# Finding the pressure that gives AlGaIn2As4 (P3m1) a target density

Target: a density of 4.997 g/cm³ for AlGaIn2As4 (P3m1), to within 0.020 g/cm³, by varying the pressure. Calculations were done with MACE-MPA-0 in MACE. We can carry out calculations at 0, 1.5, 3 and 6 GPa, and at no other settings.

The run at 6 GPa comes out at 5.324 g/cm³.

At this stage the value is too high. Given that pressure raises the density, the next setting is 1.5 GPa, at 5.006 g/cm³.

That falls within the tolerance, which ends the search after two runs.